**Finding the biaxial strain in the (010) plane at which KBa4Sb3O (I4/mcm) reaches a chosen density**

Problem: at which biaxial strain in the (010) plane does the density of KBa4Sb3O (I4/mcm) reach 4.88 g/cm³, within 0.01 g/cm³? We answer this with PBE calculations in the unnamed code. Calculations are available only at the following settings: -2.25, -1.5, -0.75 and 0 %.

At 0 %, the first result is 4.82 g/cm³. So far the result is too low. We know that stretching a crystal usually lowers its density. Following that, the next run uses -1.5 % and yields 4.92 g/cm³. Next, a straight line through the two latest points suggests about -0.90 %. The nearest available choice, -0.75 %, yields 4.87 g/cm³. That value lies close enough to the target of 4.88 g/cm³, and the search stops after three runs.